### Selection of crystals that contain zinc by effective electron mass

Among 8 crystals that contain zinc, one with an effective electron mass of 0.240 mₑ, within 0.010 mₑ, was sought. Candidates were calculated one after another with r2SCAN, using GPAW.

Below, each candidate is listed with its band gap, taken from earlier calculations.

| candidate | structure | band gap (eV) |
|---|---|---|
| Zn4CdTe4Se | R3m | 0.82 |
| ZnCdHgSe3 | P3m1 | 0.43 |
| Na2ZnSiO4 | Pc | 3.89 |
| Mg2Zn3O5 | Cm | 2.10 |
| ZnCdSe2 | P3m1 | 1.22 |
| RbZn2BO3F2 | R32 | 4.02 |
| Zn3HgSe4 | P-4m2 | 1.00 |
| MgZnAl4O8 | Cm | 4.11 |

The choice of candidates followed earlier results for crystals that contain zinc, in which a larger band gap mostly came with a larger effective electron mass.

The first candidate was Zn3HgSe4, whose effective electron mass came out as 0.092 mₑ. Too low. The search moved to a larger band gap and chose Mg2Zn3O5, at 2.10 eV, which gave 0.279 mₑ. A candidate with a smaller band gap was needed because the result was too high. ZnCdSe2, with 1.22 eV, gave 0.110 mₑ. After three runs, the search ended without a match. The results so far and the rule that guided the search placed the band gap of the wanted crystal between 1.22 eV and 2.10 eV, but none of the untried candidates fell in that range. The closest result was that of Mg2Zn3O5, at 0.279 mₑ.